**Determination of the biaxial strain in the (001) plane at which Si3Ge5 (Cm) attains a target mean nearest-neighbour distance**

The question addressed was at which biaxial strain in the (001) plane the mean nearest-neighbour distance of Si3Ge5 (Cm) attains 2.398 Å, within 0.001 Å. It was answered by Tersoff calculations performed with LAMMPS. Runs are available at 0, +1, +2 and +3 % only.

The starting point was 0 %, for which 2.389 Å was found. A value that is too low has been obtained up to this point. Since stretching a crystal usually moves its atoms apart, the setting +2 % is selected next, and the result is 2.406 Å. According to a straight line through the last two runs, the target lies at about +1.1 %. The closest setting available, +1 %, gave 2.399 Å. The target of 2.398 Å is thus met within the tolerance, and the search is ended after three runs.